Sought: the strain along [0001] under uniaxial stress at which Cu2Au (CdI2 type) has a maximum zone-centre phonon frequency without LO shift of 253.7 cm⁻¹, within 0.9 cm⁻¹. Calculations with LDA in VASP. The available settings are limited to -3, -2, -1 and 0 %.

Run 1 at 0 %: 247.3 cm⁻¹. −2 % is tried next, as the first run, made at the outermost setting, came out too low and left settings on one side only. Result: 260.1 cm⁻¹.

A straight line through the last two runs reaches the target at about −1.0 %. The nearest available setting, −1 %, gives 253.7 cm⁻¹. The search is complete after three runs, as this result lies within tolerance.